### Finding the uniaxial strain along z that gives CdSe (wurtzite) its wanted band gap

This search targets a band gap of 0.48 eV, within 0.01 eV, for CdSe (wurtzite). The variable is the uniaxial strain along z, and PBE calculations in the unnamed plane-wave code supply each value. Only the settings 0, +0.6, +1.2, +1.8, +2.4 and +3 % enter the calculations, so the answer must come from among them.

A first run at 0 % returns 0.54 eV.

With the first run at the edge of the range and its value too high, every remaining candidate lies on one side. The search turns to +0.6 % and obtains 0.52 eV.

From the last two runs, a linear estimate gives about +1.80 %. The nearest setting we can use is +1.8 %, which yields 0.48 eV.

This meets the target of 0.48 eV within the tolerance, so no further runs are needed.